We want the strain along [100] under uniaxial stress at which Y5Mo2O12 (C2/m) has a volume per atom of 13.187 Å³, within 0.010 Å³. The calculations for this are done with r2SCAN in VASP 6.6.1. For this question, the runs are limited to -1.5, 0, +1.5 and +3 %. Other settings cannot be computed here.

For a start, we try -1.5 %, which gives 13.106 Å³. The current result is too low. We can use what we know, namely that stretching a crystal usually gives it more volume, to pick +1.5 % as the next setting. It gives 13.266 Å³. The linear estimate from the last two runs is about 0.0 %. The closest setting we can use is 0 %, which gives 13.184 Å³. This falls within the tolerance, so the search is finished.